A crystal with a specified formation energy from among crystals of four elements

We sought which of 11 crystals of four elements has a formation energy of −0.4684 eV/atom, within 0.1000 eV/atom, calculating the formation energy one candidate at a time with SevenNet-l3i5+D3(BJ) in SevenNet. The following table lists the mean atomic mass, already known, for each of the candidates.

```
candidate   structure  mean atomic mass (u)
ScAl2BiO6       I-42m                 40.39
InCdAgSe3          Cm                 95.34
CaMgH4O4         C2/m                 13.24
LaYAl2O6          R32                 37.78
HfSn3Se6S2       P3m1                 89.38
GaInCu2O4       P-6m2                 46.95
LaMg2TaO6        C2/m                 46.45
AgSO3F           C2/m                 34.49
Zr2BrN2Cl         R3m                 54.30
CaZrAl2O6         R32                 28.13
K2Na2GeSe4       Fddd                 56.97
```

In earlier results for crystals of four elements, crystals with a higher mean atomic mass mostly had a higher formation energy as well, which guides the selection here.

Calculated first, AgSO3F has a formation energy of −1.2057 eV/atom. With the result below the target, we turned to GaInCu2O4, whose mean atomic mass of 46.95 u is higher, and found −1.2012 eV/atom. The value lies below the target, and the next candidate, K2Na2GeSe4, has a higher mean atomic mass of 56.97 u. It yields −0.9602 eV/atom. As the result is too low, HfSn3Se6S2 was taken next because of its higher mean atomic mass, 89.38 u, and it gives −0.6727 eV/atom. Being too low, this led us to a candidate with a higher mean atomic mass, namely InCdAgSe3 (95.34 u), for which the calculation gives −0.4136 eV/atom. Since this lies within the tolerance, this crystal is the one that was looked for, and five runs were needed in all.